Which of 16 crystals of space group Cm has a formation energy of -0.3838 eV/atom, within 0.0200 eV/atom? We calculate the formation energy for one candidate at a time, with rev-vdW-DF2 in Quantum ESPRESSO.

We already know the mean atomic mass for each candidate:

| candidate | mean atomic mass (u) |
|---|---|
| Sn2SeS | 87.1 |
| AlB5P2N4 | 16.6 |
| GaBi2SbTe6 | 137.5 |
| InGeSbTe4 | 117.1 |
| BiSbS4 | 76.5 |
| Ge2Sb4Te7Se | 114.6 |
| B3AsN2 | 22.6 |
| GaB5P2N4 | 20.1 |
| BiSbTe2Se | 133.0 |
| W2MoSnTe4Se4 | 117.4 |
| Mo4TeSe7 | 88.7 |
| BiSb3S8 | 69.2 |
| ZrHfBrCl5 | 65.9 |
| NbMo3Te6Se2 | 108.7 |
| WSeS | 98.3 |
| Bi6Te3Se2S4 | 128.2 |

Earlier data on crystals of space group Cm show a trend. Those with a higher mean atomic mass mostly also have a higher formation energy. We let this trend guide the search. BiSbTe2Se goes first. It gives -0.2109 eV/atom. This is too high. So we pick a crystal with a lower mean atomic mass: InGeSbTe4, with 117.1 u. It gives -0.1565 eV/atom. Here the guide does not hold. InGeSbTe4 moves away from the target, so the mean atomic mass is not the whole story. We go on. We need a lower value, so we move to a lower mean atomic mass. WSeS has 98.3 u and gives -0.7582 eV/atom. A straight line through the last two results puts the target at a mean atomic mass of about 110.0 u. NbMo3Te6Se2 comes nearest among those left, with 108.7 u. It gives -0.3859 eV/atom. This crystal fits the target of -0.3838 eV/atom. We end the search here.